The question addressed here is what biaxial strain in the (0001) plane gives Ga3AsP2 (P3m1) a minimum direct gap of 1.075 eV, within 0.010 eV. It is answered by a sequence of LDA+SOC calculations in GPAW. Relaxation of the crystal structures had been carried out beforehand with PBEsol. Calculations are available only at the following settings: -1.6, -0.8, 0, +0.8 and +1.6 %.

The initial setting is 0 %, and the corresponding result is 1.026 eV. The result lies below the target. To establish the direction of the trend, a second run is performed at −0.8 %, with the result 1.080 eV. This value meets the target of 1.075 eV within the tolerance, which concludes the search. An interpolation between the calculated points places the exact value of 1.075 eV at roughly −0.726 %.